Which of the sheets that contain indium meets the ionisation energy target

This search goes through 10 sheets that contain indium, one at a time, until one shows an ionisation energy of 6.2 eV within 0.1 eV. Method: r2SCAN in VASP.

Earlier calculations give the mean nearest-neighbour distance of every candidate:

| candidate | mean nearest-neighbour distance (Å) |
|---|---|
| GaIn5Te6 | 2.749 |
| InI3 | 2.939 |
| InBr | 2.959 |
| InCl | 2.791 |
| InBr3 | 2.699 |
| InTe | 2.823 |
| GaIn3Se3S | 2.543 |
| InI | 3.182 |
| InCl3 | 2.537 |
| GaInCl6 | 2.400 |

Among sheets that contain indium, a larger mean nearest-neighbour distance has mostly gone with a lower ionisation energy in earlier results, so that guides which candidate to try.

1. InI is calculated first and gives 5.1 eV.
2. That is below the target, so the next candidate should have a smaller mean nearest-neighbour distance: InBr, whose mean nearest-neighbour distance is 2.959 Å. It gives 5.4 eV.
3. To raise the result, the next crystal has a smaller mean nearest-neighbour distance: InTe, at 2.823 Å. Its calculation gives 5.7 eV.
4. The last two results give a linear estimate of about 2.596 Å for the mean nearest-neighbour distance. Among the remaining crystals GaIn3Se3S is closest, at 2.543 Å. It gives 6.2 eV.

Found after four runs: this crystal is within the tolerance of the target value.